# Tuning the volume per atom of CuAg (P4/mmm) by strain along [100] under uniaxial stress

I sought the strain along [100] under uniaxial stress at which the volume per atom of CuAg (P4/mmm) comes to 14.447 Å³ with a tolerance of 0.006 Å³, running r2SCAN calculations in GPAW at several settings. Calculations are available only at the following settings: -2, -1, 0, +1 and +2 %.

At 0 %, the starting point, the result is 14.493 Å³. It is known that stretching a crystal usually gives it more volume. With the current value too high, this points me towards −1 %, where the result is 14.471 Å³. Drawing a straight line through the two most recent points, I expect the target at about −2.1 %. The nearest setting I can use is −2 %, giving 14.447 Å³. The result falls within the tolerance, and three runs were enough to reach it.